Calculations with B3LYP in VASP 6.6.1 search 10 crystals that contain selenium for a band gap of 3.09 eV, within 0.06 eV, one candidate at a time. All calculations start from structures that HSE06 had already relaxed.

For every candidate, the mean atomic mass is available beforehand and appears in the table below.

| candidate | mean atomic mass (u) |
|---|---|
| CuBSe2 (I-42d) | 58.1 |
| ZnSnPbSe3 (P3m1) | 104.7 |
| ZnBePbSe3 (P3m1) | 86.4 |
| CdAg2SiSe2S2 (C2) | 72.3 |
| CuBSeS (P-4) | 46.3 |
| ZnCdPbSe3 (P3m1) | 103.7 |
| CuBSeS (I2_12_12_1) | 46.3 |
| In6TeSe2S12 (I4/m) | 64.7 |
| ZnHgPbSe3 (P3m1) | 118.3 |
| MgZnPbSe3 (P3m1) | 89.0 |

Among crystals that contain selenium, a higher mean atomic mass mostly goes with a smaller band gap, as earlier results show. The search uses this to pick candidates.

The search starts with In6TeSe2S12, whose band gap comes out at 2.76 eV.

To raise the result, the next candidate is CuBSe2, whose mean atomic mass of 58.1 u is lower. It gives 2.94 eV.

The value lies below the target, and CuBSeS (P-4), with a lower mean atomic mass of 46.3 u, comes next. The calculation yields 3.12 eV.

This crystal is the one the search looks for, so the search ends.